# Al2O3 (R-3c): band gap against thickness of a film with (0001) faces

The question is what thickness of a film with (0001) faces brings the band gap of Al2O3 (R-3c) to 4.92 eV, give or take 0.02 eV. It is settled by PBEsol calculations in VASP 6.6.1. Runs are possible only at 4.3, 8.7, 13 and 17.4 Å.

At 8.7 Å, the first calculation gives 4.85 eV.

Too low. The direction is not yet known, so a second run is made at 17.4 Å. It gives 4.95 eV.

With the target between the results at 8.7 Å and 17.4 Å, the run at 13 Å comes next and gives 4.91 eV.

That is within the tolerance, so the search ends here.